Which of the crystals that contain sulfur has the wanted minimum direct gap

Goal: a minimum direct gap of 1.649 eV, within 0.060 eV, among 11 crystals that contain sulfur. The minimum direct gap comes from revPBE+D3(BJ) calculations in CP2K 2026.2, one candidate at a time. Structural relaxation was done beforehand with PBEsol.

The candidates and their known mean atomic masses are:

```
candidate,mean atomic mass (u)
NaBiS2 (R-3m),74.02
MgHg2SeS2 (I-4m2),94.76
Mg2SeS (R-3m),39.91
LiGaTeS (R3m),59.08
NaGaTeS (R3m),63.09
Ba5In4Te4S7 (Imm2),94.04
SiGeS2O2 (C2),32.81
KGaTeS (R3m),67.12
MgCd3Se2S2 (Amm2),72.95
CdS (wurtzite),72.23
GaCu2BS4 (I-4),41.98
```

The choice is guided by earlier results for crystals that contain sulfur. In these, crystals with a higher mean atomic mass mostly have a smaller minimum direct gap.

1. I start with CdS, which gives 1.315 eV.
2. Too low, so I pick NaGaTeS, whose mean atomic mass is lower at 63.09 u. Its result is 0.997 eV.
3. Against the tendency, NaGaTeS moved the value away from the target. Mean atomic mass is clearly not all that counts. I continue. Since the value is too low, a lower mean atomic mass is needed. GaCu2BS4 has 41.98 u and gives 1.847 eV.
4. The result is above the target. I turn to a crystal with a higher mean atomic mass, LiGaTeS (59.08 u), which gives 1.615 eV.

The search is complete after four runs, since this crystal is the one that was looked for.